This search looks for the strain along [0001] under uniaxial stress at which the mean nearest-neighbour distance of ZnS (P6_3mc) comes to 2.3602 Å, to within 0.0006 Å. SevenNet-l3i5 calculations, run in SevenNet. We can compute at -1, 0, +1 and +2 %, and at no setting in between.

The first calculation, at +2 %, returns 2.3637 Å. As stretching a crystal usually moves its atoms apart, a value that is too high calls for a step toward +1 %. That run gives 2.3619 Å. The last two runs put the target at about +0.1 % on a straight line. The closest setting, 0 %, gives 2.3599 Å. That meets the target of 2.3602 Å within tolerance. Search closed after three runs.